Crystals of two elements screened for a prescribed density

The aim is to identify which of 10 crystals of two elements has a density of 3.906 g/cm³ within 0.200 g/cm³. Candidates are calculated one after another with optB88-vdW in VASP 6.6.1.

The following table gives the known mean atomic mass of every candidate.

```
candidate	structure	mean atomic mass (u)
FeI2	CdI2 type	103.2
TiSi2	Fddd	34.7
BaO2	I4/mmm	56.4
LiHg	CsCl type	103.8
Al2O3	R-3c	20.4
BeTe	zinc blende	68.3
NbIr	P4/mmm	142.6
HgTe	zinc blende	164.1
HfO2	rutile	70.2
TiO	P4/mmm	31.9
```

For crystals of two elements, it is known from earlier results that a higher mean atomic mass is mostly accompanied by a higher density. This trend is used to select the next candidate.

The search starts with HfO2, which gives 9.247 g/cm³. The last result exceeds the target. A candidate with a lower mean atomic mass is therefore calculated: TiO (31.9 u), which yields 3.267 g/cm³. Drawing a straight line through the last two points, the target should sit near a mean atomic mass of 36.0 u. TiSi2 is nearest among those left, with 34.7 u, and comes out at 4.013 g/cm³. The search ends here, since this crystal reaches the target of 3.906 g/cm³ within the tolerance after three runs.